Calculations with r2SCAN+D3(BJ), performed in VASP 6.6.1, are used to determine the pressure at which MgSn5O6 (Cm) attains a mean nearest-neighbour distance of 2.110 Å, within 0.001 Å. Results may be obtained at 0, 3, 6 and 9 GPa, but not at intermediate or other settings.

The search begins at 9 GPa, where the result is 2.080 Å. At this stage the result was too low. It is known that pressure usually brings the atoms closer together. Accordingly, the search moved to 6 GPa, where the calculated value was 2.089 Å. Drawing a straight line through the two latest results gives about -1.0 GPa for the target. The run is made at 0 GPa, the nearest available setting, and yields 2.110 Å. This satisfies the tolerance. In total the search comprised three runs.